This part of the report searches 14 crystals that contain carbon for one with a mean nearest-neighbour distance of 1.904 Å, within 0.020 Å, and the mean nearest-neighbour distance of each candidate is calculated in turn with TM in VASP 6.6.1. The mean atomic mass of every candidate is already known and is listed in the table below.

| candidate | mean atomic mass (u) |
|---|---|
| Ti7NbC4 (R3m) | 39.7 |
| LiInC (half-Heusler) | 44.6 |
| TiSi2C3 (P3m1) | 23.3 |
| SiC (zinc blende) | 20.0 |
| W2C (P-31m) | 126.6 |
| Zr4CN (Cmmm) | 65.2 |
| Ti7VC4 (R3m) | 36.2 |
| LiTlC (half-Heusler) | 74.4 |
| InSiCN (P3m1) | 42.2 |
| Ti4CN (Cmmm) | 36.2 |
| ZrTa3C4 (Pm-3m) | 85.3 |
| LiGaC (half-Heusler) | 29.6 |
| ZrMo3CN3 (Amm2) | 54.1 |
| MgCN2 (R-3m) | 16.1 |

Since earlier results for crystals that contain carbon show that a higher mean atomic mass generally comes with a larger mean nearest-neighbour distance, this was used as a guide in the search.

I started with LiInC, and its mean nearest-neighbour distance comes out as 2.317 Å. The value is above the target, so the search moves to a candidate with a lower mean atomic mass. This is MgCN2, whose mean atomic mass is 16.1 u, and it gives 1.470 Å. A linear estimate from the last two results places the target near a mean atomic mass of 30.7 u. Among the candidates left, LiGaC is closest at 29.6 u, and its result is 2.135 Å. From a linear estimate based on the last two results, the target lies at a mean atomic mass of about 24.9 u. I therefore chose TiSi2C3, the nearest remaining candidate with 23.3 u, which gives 1.907 Å. This value is sufficiently close to the target, so this crystal is the one the search was aiming for.